For Hf4NbC3N2 (Imm2), we look for the share of Hf replaced by Zr that brings the lattice parameter b to 4.537 Å, to within 0.003 Å, using r2SCAN calculations in VASP 6.6.1. For this, the options are 0, 25, 50, 75 and 100 %, with nothing outside that list.

At 75 %, the first result is 4.581 Å. That is above the target, and a single run does not show which way to move, so a second run is made at 100 %. It gives 4.600 Å. A straight line through the last two runs reaches the target at about 17 %. The nearest available setting is 25 %, which gives 4.550 Å. Using a straight line through the two latest runs, the estimate is about 6 %. The nearest setting available is 0 %. Result: 4.536 Å. This result is within tolerance, and the search is done.

The table below lists every run described above, in the order in which it was made.

| share replaced (%) | b (Å) |
|---|---|
| 75 | 4.581 |
| 100 | 4.600 |
| 25 | 4.550 |
| 0 | 4.536 |